At what strain along [110] under uniaxial stress does the transverse strain of Ti4CN3 (Pm-3m) come to 0.249 %, within 0.020 %? Calculations with PET-OMat-S in UPET 0.3.1 will settle this. We should keep in mind that runs can only be made at the following settings: -1, -0.5, +0.5 and +1 %.

Starting at −0.5 %, we find 0.118 %.

The value so far is too low. Since a crystal that is stretched in one direction usually shrinks across it, the next setting should lie on the side this indicates, and so we take −1 %, which gives 0.240 %. That meets the tolerance, and we can stop after two runs.